## Control of the band gap of InP (zinc blende) by the share of In replaced by Ga

For InP (zinc blende), the share of In replaced by Ga is sought at which the band gap comes to 1.55 eV within 0.05 eV. The runs use HSE06@PBE in GPAW 26.7.0. The crystal structures were relaxed with PBEsol beforehand. Calculations are available only at the following settings: 0, 25, 50, 75 and 100 %.

At 75 %, the first run yields 2.02 eV. A second run is needed to find the direction, since the value is too high. At 100 % it gives 2.22 eV.

By a linear estimate, the target lies at about 16 %. The next run uses the nearest available setting, 25 %, and gives 1.56 eV. The target of 1.55 eV is thus met within the tolerance, and the search stops here.